Runs with PBEsol in VASP 6.6.1 were used to locate the strain along [100] under uniaxial stress at which the density of Zr6CN5 (P2/m) equals 7.19 g/cm³ to within 0.01 g/cm³. We can run the calculations at 0, +1.2, +2.4 and +3.6 % and at no other setting.

I started at 0 %, which gives 7.28 g/cm³.

So far the value is too high. The next setting follows from the fact that stretching a crystal usually lowers its density, which points to +1.2 %. Its result is 7.23 g/cm³.

A straight line through the last two runs reaches the target at about +2.2 %. The nearest available setting is +2.4 %, which gives 7.19 g/cm³.

With this result inside the tolerance, the search is complete after three runs.